Which of 14 crystals of two elements has a minimum direct gap of 1.804 eV, within 0.200 eV? We calculate the minimum direct gap one candidate at a time with r2SCANh in VASP 6.6.1. All crystal structures had been relaxed with HSE06 prior to these calculations. The mean atomic mass, already known, is listed for each candidate:

| candidate | mean atomic mass (u) |
|---|---|
| ZnO (wurtzite) | 40.7 |
| CdTe (wurtzite) | 120.0 |
| BeO (P4_2/mnm) | 12.5 |
| ZrO2 (Pca2_1) | 41.1 |
| Mg2C3 (Pnnm) | 16.9 |
| SiGe (P6_3mc) | 50.4 |
| ZnTe (P6_422) | 96.5 |
| AlN (rock salt) | 20.5 |
| In2S3 (R-3c) | 65.2 |
| GeSe2 (I-42d) | 76.9 |
| In3Os (P4_2/mnm) | 133.7 |
| SiSn (P6_3mc) | 73.4 |
| In3Ru (P4_2/mnm) | 111.4 |
| SiC (P6_3mc) | 20.0 |

The choice is guided by earlier results for crystals of two elements: those with a higher mean atomic mass mostly have a smaller minimum direct gap. The first candidate, In3Os, gives 1.361 eV. This is too low, so a crystal with a lower mean atomic mass follows: CdTe (120.0 u), giving 1.690 eV. This crystal meets the target of 1.804 eV, ending the search after two runs.